Goal: an elastic constant C44 of 25.4 GPa, within 4.0 GPa, among 14 crystals of space group I-4m2 that contain carbon. Candidates are run singly with PET-OMAD-S in UPET. The candidates and their formation energies, from earlier calculations:

| candidate | formation energy (eV/atom) |
|---|---|
| Ta3WSi4C8 | 0.21 |
| ZrZnAgC2 | 0.52 |
| Si2Ge2SnC | 0.36 |
| HfTaNb2C4 | −0.76 |
| Hf2Ti2CN | −1.01 |
| TaSi2C3 | 0.02 |
| Nb2Ge2SnC | 0.23 |
| TaNb2VC4 | −0.58 |
| Hf4CN2 | −1.45 |
| Ti2Mo2CN | −0.70 |
| GeSn3C2 | 0.67 |
| Ge2SnPb2C | 0.70 |
| VMoC | −0.26 |
| Si4SnC5 | 0.00 |

The choice is guided by earlier results for crystals of space group I-4m2 that contain carbon: where the formation energy is higher, the elastic constant C44 is mostly lower.

The first candidate is Si4SnC5, with an elastic constant C44 of 176.7 GPa. The value is too high. Ge2SnPb2C, whose formation energy is higher at 0.70 eV/atom, gives 24.9 GPa. With this result inside the tolerance, this crystal is the answer. The search ends.